## The pressure that brings Mo (bcc) to a chosen change in volume per atom

The goal is to find the pressure at which the change in volume per atom of Mo (bcc) comes to −1.034 %, give or take 0.100 %. The tool for this is PBEsol, run in VASP. The calculations could be run only at 3, 6, 9 and 12 GPa.

The first run, at 12 GPa, gives −3.852 %. The first result, from an end of the range, was too low. All remaining settings lie on one side of it. The next choice is 6 GPa. That run returns −2.025 %. A linear estimate from the last two runs puts the target near 2.7 GPa. We run at 3 GPa, the nearest setting. The result is −1.039 %. The value falls within the tolerance. With three runs, the search is complete.